**Searching crystals that contain lithium for a chosen band gap**

Among 10 crystals that contain lithium, we search for one whose band gap equals 2.10 eV to within 0.20 eV. Each candidate is calculated in turn with AM05 in Quantum ESPRESSO. Structural relaxation had been carried out beforehand with PBEsol, and these structures were used without change.

The table below lists the mean atomic mass of each candidate, which is already known.

```json
[
  {"candidate": "Li2HClO", "structure": "Pnma", "mean atomic mass (u)": 13.3},
  {"candidate": "LiPb2BiO6", "structure": "R3", "mean atomic mass (u)": 72.6},
  {"candidate": "LiAsSe2", "structure": "Cm", "mean atomic mass (u)": 60.0},
  {"candidate": "NaLiN2O6", "structure": "R-3", "mean atomic mass (u)": 15.4},
  {"candidate": "KLiTa2O6", "structure": "R3", "mean atomic mass (u)": 50.4},
  {"candidate": "Li4Ag2BiSb", "structure": "P4/mmm", "mean atomic mass (u)": 71.8},
  {"candidate": "LiAu7O4", "structure": "C2/m", "mean atomic mass (u)": 120.8},
  {"candidate": "NaLi5Bi2", "structure": "P3m1", "mean atomic mass (u)": 59.5},
  {"candidate": "Li3As", "structure": "P6_3/mmc", "mean atomic mass (u)": 23.9},
  {"candidate": "LiInAsCl", "structure": "R3m", "mean atomic mass (u)": 58.0}
]
```

Earlier results give a useful pointer here: among crystals that contain lithium, those with a higher mean atomic mass tend, in most cases, to have a smaller band gap.

We begin with Li4Ag2BiSb, for which the calculation gives 0.00 eV. That falls short of the target, which points to a lower mean atomic mass. The next candidate is KLiTa2O6 (50.4 u), and it yields 4.59 eV. From a linear estimate based on the last two results, the target should lie at a mean atomic mass near 62.0 u. The nearest remaining candidate, LiAsSe2 at 60.0 u, gives 0.38 eV. A straight line through the last two results puts the target at a mean atomic mass of about 56.1 u. Among the remaining candidates, LiInAsCl comes nearest, at 58.0 u, and it gives 0.94 eV. The search can be summarised briefly. Its guiding rule and the values found so far indicate a mean atomic mass between 50.4 u and 58.0 u for the wanted crystal. No candidate left to try has a value in that window, and so the search concludes without a result. Across the four runs, the value nearest the mark was 0.94 eV, obtained for LiInAsCl.